This section looks for a crystal among 10 crystals that contain aluminium whose bulk modulus is 44.6 GPa, within 7.0 GPa. Candidates are calculated one after another with PBEsol in VASP.

From earlier calculations, the candidates have the following values of the formation energy.

```
candidate     structure  formation energy (eV/atom)
NbAlCoRu           P4mm                       -0.43
AlGaBiSb           P3m1                        0.01
AlB3N4             Amm2                       -1.11
YAlO3              P3m1                       -3.11
Al3GaInAs5         Imm2                       -0.35
Al4As2PN            R3m                       -0.44
AlIn2SbP2         P-3m1                       -0.10
Ba2AlGaSi2H2         Cm                       -0.49
InAlN2             R-3m                       -0.50
Al2SbP           P4/mmm                       -0.01
```

The choice of candidates follows a pattern seen in earlier results for crystals that contain aluminium: a higher formation energy mostly comes with a lower bulk modulus.

Starting with Ba2AlGaSi2H2, the calculation gives 53.3 GPa.

With the result too high, NbAlCoRu follows, having a higher formation energy of -0.43 eV/atom. It gives 216.9 GPa.

This does not fit the rule of thumb: the result for NbAlCoRu is further from the target, showing that formation energy alone does not settle it. The search continues. With the result too high, AlGaBiSb follows, having a higher formation energy of 0.01 eV/atom. It gives 46.7 GPa.

Here the search is complete. This is the crystal that matches 44.6 GPa.